Finding the biaxial strain in the (11-20) plane at which AlGaBAs3 (P3m1) reaches a target mean nearest-neighbour distance

We look for the biaxial strain in the (11-20) plane at which AlGaBAs3 (P3m1) has a mean nearest-neighbour distance of 2.2873 Å. A difference of 0.0010 Å is allowed. The runs use PBEsol in VASP. The available settings are 0, +1, +2 and +3 %. Runs at any other setting are not possible.

Our first calculation is at 0 %. It yields 2.2646 Å.

With the value too low, and knowing that stretching a crystal usually moves its atoms apart, we choose +2 %. This run gives 2.2792 Å.

Fit a straight line to the last two points. It predicts the target at about +3.1 %. So we try +3 %, which gives 2.2872 Å.

This is close enough to 2.2873 Å. The search ends after three runs.

The following table collects the runs described above. The first run made is at the top.

```json
[
  {"strain (%)": 0, "mean nearest-neighbour distance (Å)": 2.2646},
  {"strain (%)": 2, "mean nearest-neighbour distance (Å)": 2.2792},
  {"strain (%)": 3, "mean nearest-neighbour distance (Å)": 2.2872}
]
```